The search seeks, among 11 crystals of space group P6/mmm, one with a density of 11.5 g/cm³ to within 0.3 g/cm³, calculating each candidate in turn with PBEsol in CP2K.

The mean atomic mass of each candidate is already known:

```
candidate  mean atomic mass (u)
Ta                       180.95
CaSi2                     32.08
RbIn3Se2                  97.98
YSi2                      48.36
YB2                       36.84
LaGa2                     92.79
ZrCo6Si6                  47.18
SrGa2                     75.69
Zr                        91.22
ScB2                      22.19
Si2Sn                     58.29
```

Earlier results for crystals of space group P6/mmm show that those with a higher mean atomic mass mostly have a higher density, which guides the choice of candidates. The first candidate, SrGa2, gives a density of 5.0 g/cm³. To raise the result, Ta, with a higher mean atomic mass of 180.95 u, is calculated next: 16.6 g/cm³. Too high, so the search turns to a lower mean atomic mass, choosing RbIn3Se2 (97.98 u), which gives 5.7 g/cm³. No untried candidate has a mean atomic mass between 97.98 u and 180.95 u, the interval in which the sought crystal is expected to lie according to the results so far and the rule guiding the search. The search therefore closed with Ta as the closest case, at 16.6 g/cm³.